### Tuning the maximum atomic spin moment of V3Se4 (C2/m) through the biaxial strain in the (001) plane

The question here is which biaxial strain in the (001) plane brings the maximum atomic spin moment of V3Se4 (C2/m) to 1.72 μB within 0.01 μB. It is answered with PBEsol calculations in VASP. The choice is limited to -1, 0, +1 and +2 %, because runs were possible only at these settings.

At −1 %, the first calculation gives 1.58 μB. With the first run at the limit of the range and its value too low, only the settings on the far side were left to try. 0 % came next and gave 1.66 μB.

A straight line through the last two runs reaches the target at about +0.8 %. The nearest available setting is +1 %, which gives 1.72 μB. This is within the tolerance, so the search ended after three runs.

The following table gives every run from this section in the order of calculation.

| strain (%) | max. spin moment of an atom (μB) |
|---|---|
| −1 | 1.58 |
| 0 | 1.66 |
| 1 | 1.72 |